WC calculations in GPAW 26.7.0 are run on 11 crystals that contain aluminium, one at a time, until one shows a band gap of 2.7 eV within 0.2 eV. The crystal structures had been relaxed with PBEsol before these calculations.

The mean atomic mass of each candidate is already known:

\begin{tabular}{lr}
\hline
candidate & mean atomic mass (u) \\
\hline
LuAlO3 (I4/mcm) & 50 \\
TaAlNi (Cmmm) & 89 \\
Al4CoNiPt2 (I4mm) & 77 \\
Al3AsSe3 (R3m) & 56 \\
Al3Ga3As2PN3 (P31m) & 43 \\
NaLiAl2O4 (C2/m) & 18 \\
AlGa3In2Sb6 (P3m1) & 100 \\
Al3InO6 (R3) & 29 \\
AlGaIn2O6 (Cm) & 42 \\
Al2GaAsP2 (I-4m2) & 43 \\
AlInSbP (P3m1) & 74 \\
\hline
\end{tabular}

Earlier results for crystals that contain aluminium show that those with a higher mean atomic mass mostly have a smaller band gap. This guides the choice.

1. LuAlO3 is calculated first and gives 4.0 eV.
2. Since the value exceeds the target, we pick AlInSbP, with a higher mean atomic mass of 74 u. Its result is 0.0 eV.
3. By a linear estimate, the target corresponds to a mean atomic mass of about 58 u. The next candidate is Al3AsSe3, nearest at 56 u, which gives 0.0 eV.

The search ends without a match. Based on the results so far and the rule guiding the search, the wanted crystal should have a mean atomic mass between 50 u and 56 u, but none of the untried candidates falls in that range. The closest result was that of LuAlO3, at 4.0 eV.